Finding the pressure that gives VNi3 (I4/mmm) a target change in volume per atom

Which pressure gives VNi3 (I4/mmm) a change in volume per atom of −2.3 %, to within 0.1 %? Runs with PBEsol in VASP 6.6.1 settle the question. You can run the calculation only at 1.5, 3, 4.5 and 6 GPa.

At 1.5 GPa, the first calculation yields −0.6 %. The first value is too high, and the setting behind it already lies at the edge of the range. The remaining candidates all lie on one side, and 3 GPa comes next. It yields −1.2 %.

A linear estimate from the last two runs points to about 5.8 GPa. You take the closest setting, 6 GPa, and get −2.3 %. With this result the search is complete.